Volume per atom of Sn2CO2 (I-4m2) as a function of pressure

The search described here concerns the pressure at which the volume per atom of Sn2CO2 (I-4m2) attains 13.82 Å³, allowing a deviation of 0.04 Å³. It relies on calculations with PBEsol, run in GPAW. Calculations can be performed only at the following settings: 0, 1.5, 3 and 6 GPa.

The first run, at 0 GPa, gives 14.22 Å³. It is known that pressure lowers the volume per atom. As the value at this stage is too high, the search proceeds to 3 GPa, which gives 13.80 Å³. With this result the target of 13.82 Å³ is met within the tolerance, and the search is complete.